The aim is to find a crystal among 12 films that contain tellurium whose electron affinity is 3.11 eV, accurate to 0.04 eV. Candidates are run one at a time with PBEsol in GPAW 26.7.0. Structures were not relaxed in these runs but taken from a prior relaxation with PBE.

From previous calculations, the band gap of each candidate is as follows.

```
candidate,crystal structure,film,band gap (eV)
Mg3TeSeS(11-20),P3m1,4.3 Å,3.1
Be2Cd2TeS3(11-20),P3m1,9.8 Å,1.4
Cd4Te3Se(010),Cm,11.5 Å,1.3
GeSn2Te2Se(11-20),P3m1,4.3 Å,1.0
Sc2GeTe4(100),I-4m2,8.9 Å,0.7
Zn2CdTe3(11-20),P3m1,4.5 Å,2.3
Bi2Sb2Te3Se3(010),Cm,8.4 Å,0.8
Pb3TeSeS(11-20),P3m1,6.6 Å,0.7
SnPbTeSe(11-20),R3m,6.7 Å,0.5
CdTe(10-10),wurtzite,12.1 Å,1.2
MgCd3Te2Se2(11-20),P3m1,11.3 Å,1.4
GeSnTeSe(11-20),R3m,19.1 Å,0.5
```

Earlier results for films that contain tellurium show that those with a larger band gap mostly have a smaller electron affinity, which guides the choice.

A first calculation, for GeSn2Te2Se(11-20), yields an electron affinity of 3.76 eV. This is above the target, so we move to a crystal with a larger band gap, namely Zn2CdTe3(11-20) (2.3 eV), which gives 3.10 eV. This is the crystal in question, found after two runs.